The task is to find, among 10 crystals of space group P4/mmm, one with a Debye temperature of 420 K to within 10 K. I run PET-OMat-S in UPET for one candidate after another. The mean atomic mass of all candidates is known beforehand. It is given in the following table.

| candidate | mean atomic mass (u) |
|---|---|
| Mn2PdRh | 79.80 |
| SrCaTe2 | 95.72 |
| Mn2AlCo4Ge | 55.65 |
| TiCo6W | 73.16 |
| Al3Ni12Hg | 61.62 |
| Ti2CrAl12Mo | 35.47 |
| Mn5Co4Pt | 70.55 |
| Ga2PtRu | 108.90 |
| FeNi | 57.27 |
| CaSn2Pb | 121.17 |

For crystals of space group P4/mmm, earlier results link a higher mean atomic mass to a lower value of Debye temperature in most cases. I pick candidates with this in mind.

1. The first candidate is FeNi, with a Debye temperature of 470 K.
2. Too high, so I move to a higher mean atomic mass and pick Mn5Co4Pt (70.55 u). The result is 422 K.

That matches the target of 420 K within the tolerance, and I stop after two runs.